The aim is to find the biaxial strain in the (0001) plane that brings the basal-plane lattice thermal conductivity at 300 K of AlCuO2 (R-3m) to 47 W/(m K), within a tolerance of 1 W/(m K). The calculations are carried out with PBEsol in VASP 6.6.1. Only the settings -0.5, 0, +0.5 and +1 % were available for the calculations.

The first run, at −0.5 %, gave 61 W/(m K).

Because the first run was made at the extreme setting and its result was too high, the search can proceed in one direction only. The run at +0.5 % followed and gave 51 W/(m K).

A linear estimate from the last two results places the target near +0.90 %. The run at +1 %, the closest setting available, gave 46 W/(m K).

This result falls within the accepted tolerance around the target of 47 W/(m K). No further setting was tested.

A complete record of the runs, arranged in the order in which they were performed, is given below.

```
strain (%)	basal-plane lattice thermal conductivity at 300 K (W/(m K))
-0.5	61
0.5	51
1	46
```